We look for the biaxial strain in the (0001) plane that gives TaMnB4 (R3m) a mean nearest-neighbour distance of 1.916 Å, within 0.002 Å. Each run is a MACE-MPA-0 calculation in MACE 0.3.16. The available settings are -2, -1, 0, +1 and +2 %. No other values can be used.

We start at 0 %. The result is 1.906 Å. The current value is too low. Because stretching a crystal usually moves its atoms apart, the next setting is +1 %. This run gives 1.915 Å. The result is within the tolerance. The search is done.